The question addressed here is which share of Sr replaced by Ca brings the density of BaSrO2 (P-6m2) to 4.855 g/cm³, to within 0.030 g/cm³, and it is answered by a series of SevenNet-0 calculations with SevenNet. The setup permits computations at 0, 33.3, 66.7 and 100 %, and no further settings are included in the series.

The search opens with a run at 33.3 %, which gives 5.252 g/cm³.

Since the value is too high and a single point cannot indicate which way to proceed, a second run at 0 % follows. It gives 5.430 g/cm³.

Because the change took the value further from the target, the search turns to 66.7 %, on the other side, which yields 5.066 g/cm³.

The last step went in the right direction but not far enough, so we continue further to 100 %, which gives 4.858 g/cm³.

The target of 4.855 g/cm³ is thus met within the tolerance, which concludes the search.

All calculations made in the course of this search appear in the table below, in the order in which they were run.

| share replaced (%) | density (g/cm³) |
|---|---|
| 33.3 | 5.252 |
| 0 | 5.430 |
| 66.7 | 5.066 |
| 100 | 4.858 |